Goal: among 12 crystals of space group P3m1, find one with a formation energy of −0.5560 eV/atom within 0.0300 eV/atom. Each candidate is calculated in turn with PBE+D3(BJ) using GPAW. From earlier calculations, each candidate has a known volume per atom:

| candidate | volume per atom (Å³) |
|---|---|
| TiPtSe3S | 20.1 |
| GaInTe2 | 32.4 |
| Re2W2TeSe7 | 20.2 |
| ZrMoTeO8 | 16.7 |
| ZnHg2Te3 | 32.6 |
| NbSn2Se3S3 | 22.3 |
| SrGeAs2 | 31.2 |
| TiWTe2Se2 | 22.5 |
| Ta2ReMoSe8 | 20.4 |
| Bi8TeSe3 | 31.0 |
| W4Te3Se5 | 21.3 |
| AgHgIBr | 29.6 |

Among crystals of space group P3m1, earlier results show that a larger volume per atom mostly goes with a higher formation energy, and the choice follows this.

First up: SrGeAs2, with a formation energy of −0.1063 eV/atom.

With the value too high, TiWTe2Se2 is tried next for its smaller volume per atom of 22.5 Å³. Result: −0.5396 eV/atom.

With a result matching −0.5560 eV/atom, this crystal is the one looked for. It took two runs.